### Search over biaxial strain in the (0001) plane for a given density of BN (P6_3/mmc)

For BN (P6_3/mmc), we look for the biaxial strain in the (0001) plane at which the density equals 2.231 g/cm³ within a tolerance of 0.006 g/cm³. The answer is found by running rev-vdW-DF2 calculations in VASP at several settings. Because runs are possible only at -0.75, 0, +0.75 and +1.5 %, any setting outside this list lies beyond what the data set can address.

Starting at 0 %, the value obtained is 2.307 g/cm³. The result up to here was too high. Given that stretching a crystal usually lowers its density, the appropriate next setting was +1.5 %, and it gave 2.234 g/cm³. This is within the tolerance of the target, so the search ended here after two runs.